## Mg2SiSnN4 (I-4): the biaxial strain in the (100) plane that gives the wanted volume per atom

For Mg2SiSnN4 (I-4), the biaxial strain in the (100) plane giving a volume per atom of 12.44 Å³ (within 0.03 Å³) is determined by a series of MACE-MPA-0+D3(BJ) runs in MACE 0.3.16. Calculations are available for -3, -1.5, 0, +1.5 and +3 % only.

At +3 %, the first run yields 12.54 Å³. So far the value is too high. 0 % is tried next, since stretching a crystal usually gives it more volume. It gives 12.30 Å³.

A straight line through the last two runs reaches the target at about +1.7 %. The nearest available setting, +1.5 %, gives 12.43 Å³. This result lies within the tolerance, so no further runs are made.

The complete sequence of runs is given in the table below.

```
strain (%)	volume per atom (Å³)
3	12.54
0	12.30
1.5	12.43
```